# Finding the biaxial strain in the (110) plane that gives GaBP2 (P-4m2) the wanted volume per atom

Goal: find the biaxial strain in the (110) plane at which the volume per atom of GaBP2 (P-4m2) reaches 16.1 Å³, within 0.1 Å³. Calculations with rSCAN in VASP 6.6.1 answer this. We can run at -1.2, 0, +1.2 and +2.4 %, nothing in between.

Starting at 0 %: 15.6 Å³.

Next run: +1.2 %, chosen because the value is too low and stretching a crystal usually gives it more volume. It gives 15.8 Å³.

The last two runs give a linear estimate of about +3.0 %. Nearest available: +2.4 %, with 16.1 Å³.

This is within the tolerance, so the search ends.

Runs described so far, listed in the order made:

| strain (%) | volume per atom (Å³) |
|---|---|
| 0 | 15.6 |
| 1.2 | 15.8 |
| 2.4 | 16.1 |